At which strain along [111] under uniaxial stress does ZnTe (zinc blende) have a volume per atom of 28.73 Å³, within 0.01 Å³? To be answered by r2SCAN calculations in the unnamed plane-wave code. Runs are available only at 0, +0.5, +1 and +1.5 %.

The first calculation, at 0 %, gives 28.57 Å³. Because stretching a crystal usually gives it more volume, a value that is too low calls for a step toward +1 %. Run at +1 %: 28.73 Å³. This is within the tolerance around the target of 28.73 Å³, so the search ends here after two runs.